Target: volume per atom of BeInN (Cmce) equal to 13.295 Å³ (tolerance 0.020 Å³). Varied: biaxial strain in the (001) plane. Method: r2SCAN, the unnamed code. No runs are provided outside the set -1, -0.5, 0, +0.5 and +1 %.

At +0.5 %, the first calculation yields 13.450 Å³. Value so far: too high. Physically, stretching a crystal usually gives it more volume. The search therefore moves to -0.5 %, with the result 13.301 Å³. The result matches 13.295 Å³ within the tolerance. The search ends after two runs.